The task is to find the biaxial strain in the (010) plane at which NiAg2Pd (Pmmm) has a Fermi velocity of 3.17 ×10⁵ m/s. A deviation of 0.01 ×10⁵ m/s is allowed. Each run uses PBE in VASP. Only a fixed set of settings is available. These are -0.8, 0, +0.8 and +1.6 %.

At 0 %, the first run gives 3.12 ×10⁵ m/s. We are below the target. With one run, the trend is unknown. The next run is at -0.8 % and gives 3.17 ×10⁵ m/s. The tolerance is met. The search took two runs in total.